Goal: find which of 10 crystals that contain sulfur has a volume per atom of 20.158 Å³, within 0.500 Å³. We calculate the volume per atom one candidate at a time with optB88-vdW in VASP.

We already have the mean atomic mass of each candidate, listed here:

<table>
<tr><th>candidate</th><th>mean atomic mass (u)</th></tr>
<tr><td>HfPbSO2 (P4/mmm)</td><td>89.95</td></tr>
<tr><td>Sn4TeSeS2 (C2/m)</td><td>93.19</td></tr>
<tr><td>CoNiS3 (R-3)</td><td>42.76</td></tr>
<tr><td>WMoS4 (Pm)</td><td>68.01</td></tr>
<tr><td>ScCuSO (Pmm2)</td><td>39.14</td></tr>
<tr><td>Sn2SeS (P4/mmm)</td><td>87.11</td></tr>
<tr><td>WTeS (R3m)</td><td>114.50</td></tr>
<tr><td>LuScS2 (P4/mmm)</td><td>71.01</td></tr>
<tr><td>SnS (Pnma)</td><td>75.38</td></tr>
<tr><td>WSnS4 (P-6m2)</td><td>71.80</td></tr>
</table>

Earlier results for crystals that contain sulfur show that those with a higher mean atomic mass mostly have a larger volume per atom. This guides the choice of candidates.

We start with ScCuSO and get 14.856 Å³. Below target, so a higher mean atomic mass is next: WMoS4 (68.01 u) gives 18.677 Å³. We fit a straight line to the last two results and find a mean atomic mass of about 79.20 u. Among the rest, SnS (75.38 u) is nearest. It gives 25.204 Å³. From the last two results, a straight line places the target at a mean atomic mass of about 69.68 u. LuScS2, with 71.01 u, lies closest and yields 18.694 Å³. The result lies below the target. Next is WSnS4, whose mean atomic mass is higher (71.80 u), and it yields 20.506 Å³. This crystal fits 20.158 Å³, so the search closes after five runs.